### Which pressure gives SnH20Se2C8Cl4 (P2_1/c) the wanted lattice parameter a

The task was to set the pressure so that SnH20Se2C8Cl4 (P2_1/c) had a lattice parameter a of 6.864 Å, within 0.010 Å. Calculations with rVV10 in the unnamed plane-wave code answered it. We could run the calculations at 0, 0.5, 1 and 2 GPa and at no other settings.

At 0.5 GPa, the first run gave 6.934 Å.

We had a value that was too high. The physics was clear: pressure usually shortens the lattice parameters. So 1 GPa came next. Its result was 6.860 Å.

With 6.860 Å at 1 GPa, the target was met. In total we made two runs.